To establish the biaxial strain in the (001) plane at which the density of NbO (Pm-3m) equaled 7.258 g/cm³ to within 0.020 g/cm³, a series of MACE-MPA-0 calculations was run in MACE. Only the settings -2, -1, 0, +1 and +2 % were available for the calculations.

The search began at 0 %, which gave 7.072 g/cm³. The next step followed from the fact that stretching a crystal usually lowers its density. Given that the value so far was too low, −1 % was evaluated and produced 7.171 g/cm³.

Drawing a straight line through the last two points gave an estimate of about −1.9 %. The nearest available setting was −2 %, which gave 7.271 g/cm³. This value fell within the tolerance, so the search was concluded after three runs.